The goal is the biaxial strain in the (10-10) plane at which InAgO2 (R-3m) has a maximum zone-centre phonon frequency without LO shift of 657 cm⁻¹, to within 3 cm⁻¹. Each run uses PBEsol in the unnamed code. Runs are possible only at -3.6, -2.4, -1.2 and 0 %.

At −2.4 %, the result is 639 cm⁻¹. The result lies below the target. Which way to move is not yet clear, so a second run follows at 0 %. It gives 601 cm⁻¹. A straight line through the last two results points to −3.5 %. The nearest setting we can use is −3.6 %. It gives 657 cm⁻¹. That is within the tolerance, so no further run is needed. Total: three runs.